Among 9 crystals that contain titanium, a crystal with a minimum direct gap of 2.88 eV, within 0.04 eV, was sought. Candidates were calculated one after another with PBE in the unnamed code. Values of the shortest interatomic distance, taken from earlier calculations, were available for all candidates and are listed below.

\begin{tabular}{lr}
\hline
candidate & shortest distance (Å) \\
\hline
BaTiO3 (P4mm) & 1.811 \\
BaTiO3 (Amm2) & 1.845 \\
SrTiO3 (cubic perovskite) & 1.968 \\
TiO2 (rutile) & 1.958 \\
CaTiO3 (cubic perovskite) & 1.941 \\
TiO2 (anatase) & 1.946 \\
BaTiO3 (cubic perovskite) & 2.010 \\
PbTiO3 (cubic perovskite) & 1.983 \\
PbTiO3 (P4mm) & 1.740 \\
\hline
\end{tabular}

Earlier results for crystals that contain titanium had shown that those with a larger shortest interatomic distance mostly had a smaller minimum direct gap. This guided the choice of candidates. Calculation began with BaTiO3 (P4mm), whose minimum direct gap came out at 2.39 eV. The value lay below the target. PbTiO3 (P4mm), with a smaller shortest interatomic distance of 1.740 Å, was calculated next and gave 2.89 eV. This crystal met the tolerance, and the search stopped after two runs.